### A target band gap among crystals of space group R-3

Among 11 crystals of space group R-3, a crystal with a band gap of 2.93 eV within 0.20 eV is sought. The band gap is calculated for one candidate at a time, with LDA in GPAW. The geometries used here were obtained from an earlier relaxation with PBEsol. Values of mean atomic mass, already known, are tabulated for the candidates below.

| candidate | mean atomic mass (u) |
|---|---|
| Sr2ScBiO6 | 52.5 |
| YAlO3 | 32.8 |
| Pd3PtSe8 | 95.5 |
| CaZnC2O6 | 22.5 |
| Al10CoMo | 35.4 |
| GaIn3O6 | 51.0 |
| CdTiO3 | 41.7 |
| In6WO12 | 56.0 |
| NaBiO3 | 56.0 |
| TiZnO3 | 32.2 |
| YScO3 | 36.4 |

Among crystals of space group R-3, a higher mean atomic mass has mostly gone with a smaller band gap in earlier results. The choice of candidate is guided by this.

1. The first candidate is YScO3, with a calculated band gap of 4.37 eV.
2. As the last value lies above the target, Sr2ScBiO6, with a higher mean atomic mass of 52.5 u, follows. It yields 2.17 eV.
3. From a straight line through the two most recent points, a mean atomic mass of about 46.9 u is expected to meet the target. Among those left, GaIn3O6 (51.0 u) is nearest, and its result is 1.29 eV.
4. For GaIn3O6, the result departs from the target, against the expected tendency. This shows that more than the mean atomic mass is involved. The search proceeds. With the result too low, CdTiO3 is calculated next, as its mean atomic mass of 41.7 u is lower. The value obtained is 2.91 eV.

The crystal sought is thereby found, and no further candidates are examined.